The question is which of 9 films that contain potassium reaches an ionisation energy of 3.755 eV, give or take 0.100 eV. Each candidate gets its own PBE+D3(BJ) calculation in VASP. Before any of this, the crystal structures were relaxed using PBEsol. The table below collects the band gap of the candidates, as found in earlier calculations.

| candidate | crystal structure | film | band gap (eV) |
|---|---|---|---|
| KC(100) | Immm | 11.7 Å | 2.840 |
| KClO4(001) | Pnma | 10.9 Å | 5.593 |
| KHS(110) | P2_1/m | 9.5 Å | 3.237 |
| KF(110) | rock salt | 9.4 Å | 4.654 |
| KAgSiO3(001) | C2/c | 10.0 Å | 2.173 |
| K2Be2AsP(11-20) | P-6m2 | 7.6 Å | 1.564 |
| KNaLi2Te2(110) | Pmma | 7.0 Å | 1.780 |
| CsKBr2(11-20) | P-3m1 | 9.4 Å | 4.058 |
| KCl(001) | rock salt | 15.6 Å | 5.072 |

Here's a helpful pattern: among films that contain potassium, the band gap and the ionisation energy tend to rise together. A larger band gap mostly means a higher ionisation energy.

First up is CsKBr2(11-20): 5.728 eV.

Too high. Next is KNaLi2Te2(110), whose band gap is smaller at 1.780 eV, and it gives 4.419 eV.

Since the result is above the target, we pick K2Be2AsP(11-20) with its smaller band gap of 1.564 eV. That gives 3.718 eV.

So the search stops here: this crystal is the one, found after three runs.